Out of 14 crystals that contain zinc, the search looks for one with a volume per atom of 17.885 Å³ ± 0.800 Å³. Each candidate is calculated in turn with r2SCAN in VASP 6.6.1.

For every candidate, the mean atomic mass is available in advance, as shown here.

```
candidate         mean atomic mass (u)
Ca4ZnBi (P4mm)                   72.45
MgZnCd2Te4 (Pm)                 103.11
Zn2PbO4 (Cmmm)                   57.42
Mg3Zn3Cd2O8 (Cm)                 38.87
Zn3PbSe4 (Pm-3m)                 89.90
Li6MgZn (P4/mmm)                 16.42
ZnCd7Se8 (P3m1)                  92.75
CaZnCu4 (Cmmm)                   59.94
Zn3CdO4 (Cm)                     46.57
ZnWPb2O6 (Fm-3m)                 75.96
MgZn3W4N8 (C2/m)                 66.74
Zn2BeHg3Te6 (Cm)                125.60
La3ZnO4 (P-43m)                  68.26
Ca2ZnO3 (P-6m2)                  32.26
```

In earlier results for crystals that contain zinc, the volume per atom was mostly larger when the mean atomic mass was higher. This tendency is used to select among the candidates.

The search starts with Ca4ZnBi, which gives 32.482 Å³.

To bring the result down, a crystal with a lower mean atomic mass is chosen, namely Li6MgZn at 16.42 u, and it yields 17.935 Å³.

The search is complete: Li6MgZn reaches 17.935 Å³, within the tolerance.